This part looks for the biaxial strain in the (001) plane that gives In4Sb3I3 (P2/m) a density of 6.08 g/cm³, within 0.01 g/cm³. All runs use WC in SIESTA. We can only run the calculation at -2.25, -1.5, -0.75 and 0 %.

The first run, at 0 %, gives 6.02 g/cm³. The value so far is too low. Since stretching a crystal usually lowers its density, the next setting to try is -1.5 %, which gave 6.14 g/cm³. Drawing a straight line through the last two results puts the target at about -0.75 %. We run at -0.75 %, the closest setting available, and get 6.08 g/cm³. We have our answer: -0.75 %, with a result of 6.08 g/cm³. That took three runs.